### Screening crystals that contain indium for a target effective hole mass

Using GPAW and PBE+D3(BJ), the effective hole mass of 11 crystals that contain indium is calculated candidate by candidate until one reaches 0.374 mₑ within 0.007 mₑ. Earlier calculations give the following values of band gap for the candidates.

| candidate | structure | band gap (eV) |
|---|---|---|
| Ga2In2TeS3 | Cm | 0.7 |
| GaIn5Se5S | P3m1 | 0.3 |
| Ga7InS8 | P3m1 | 1.3 |
| Al2Ga5InSe8 | P3m1 | 0.9 |
| Ga2In4Se3S3 | Cm | 1.1 |
| AlGa9In2Se12 | P31m | 0.8 |
| Al2GaIn9Se12 | P31m | 0.6 |
| In6Te4SeS | Cm | 0.4 |
| AlGa2In3Se4S2 | Cm | 0.7 |
| Ga3InSe2S2 | Pm | 1.0 |
| Ga7InSe7S | P3m1 | 0.8 |

To guide the choice, we use a trend from earlier results for crystals that contain indium: those with a larger band gap mostly have a larger effective hole mass. We begin with Ga3InSe2S2 and obtain 0.275 mₑ. Too low, then. Next is Ga7InS8, whose band gap of 1.3 eV is larger, and it yields 0.392 mₑ. Too high, then. Next is Ga2In4Se3S3, whose band gap of 1.1 eV is smaller, and it yields 0.370 mₑ. With this crystal the search ends after three runs.